Among 10 crystals of space group Cm, we look for one with a bulk modulus of 102 GPa, within 4 GPa. The bulk modulus is calculated with PET-OMAD-S in UPET for one candidate after another.

We start from values of mean nearest-neighbour distance that were already calculated for every candidate:

```
candidate	mean nearest-neighbour distance (Å)
TaNb3Al8	2.6921
ZrSi2Ge2C	2.1012
InB5As3N3	1.6705
MgCd7Te5Se3	2.6969
Mg6Sb3As	2.7798
GaIn4Sb3AsP	2.5913
Si2Ge3Sn	2.4282
Ge2Pb2C	2.3168
ScGaN2	1.9846
SiGeSnN4	1.9036
```

Earlier results for crystals of space group Cm show that those with a larger mean nearest-neighbour distance mostly have a lower bulk modulus. We use this to guide the choice.

The first candidate is MgCd7Te5Se3, and its bulk modulus comes out as 43 GPa. Since we are below the target, we choose a crystal with a smaller mean nearest-neighbour distance. Ge2Pb2C, at 2.3168 Å, gives 31 GPa. For Ge2Pb2C, the result went the wrong way despite the rule of thumb. Clearly the mean nearest-neighbour distance does not decide everything, and the search goes on. We fall short of the target, so the next candidate is SiGeSnN4, with a smaller mean nearest-neighbour distance of 1.9036 Å. Its result is 231 GPa. Joining the last two results by a straight line, we expect the target at a mean nearest-neighbour distance near 2.1701 Å. The closest remaining candidate is ZrSi2Ge2C (2.1012 Å), which gives 100 GPa. This is our crystal: ZrSi2Ge2C gives 100 GPa, which meets the target of 102 GPa. The search took four runs.